Calculations with SevenNet-l3i5 in SevenNet are used to find a biaxial strain in the (010) plane for SiGe4SnPb2 (Amm2). At that setting, the strain normal to the plane should equal -1.720 % within 0.200 %. The choice of setting is limited. A run can be made at -1.5, -0.75, +0.75 and +1.5 % only.

At +0.75 %, the starting point, the value is -0.858 %.

So far the result is too high. It is known that a crystal that is stretched in a plane usually gets thinner across it. The search therefore moves to +1.5 %. The value there is -1.689 %.

The result is close enough to -1.720 %. The search is complete after two runs.